The question here is at which pressure the minimum direct gap of KNa2Sb (Heusler) reaches 1.526 eV, within 0.080 eV. Calculations with PBEsol in SIESTA answer it. Since the calculations can only be done at 0, 1.5, 3 and 6 GPa, the question really comes down to which of these settings gets closest.

Starting at 0 GPa, the value is 0.774 eV. Starting at an extreme setting has a useful consequence here: the value was too low, so every remaining candidate lies on the same side. The next run used 1.5 GPa and returned 1.047 eV. A straight line through the last two runs reaches the target at about 4.1 GPa. The nearest setting available is 3 GPa, which gives 1.288 eV. This is closer, but still short of the target. So I went on to 6 GPa, which gives 1.700 eV. No setting hits the target. The results for 3 GPa and 6 GPa, which are neighbours in the range, bracket 1.526 eV, but neither is within the tolerance. The closer of the two is 6 GPa, at 1.700 eV. A straight line between them reaches 1.526 eV at about 4.7 GPa.